This section looks for the biaxial strain in the (0001) plane at which the strain normal to the plane of Hg2AsF (P-6m2) comes to -0.72 % (to within 0.07 %). The calculations use PBE in SIESTA 5.4.2. Calculations can be run only at the following settings: -1.5, -0.75, +0.75 and +1.5 %.

A first calculation at -0.75 % yields 0.32 %. The current value is too high. It is known that a crystal that is stretched in a plane usually gets thinner across it, so the appropriate next step is +1.5 %, for which the value is -0.69 %. This is within the tolerance of the target, and the search is complete.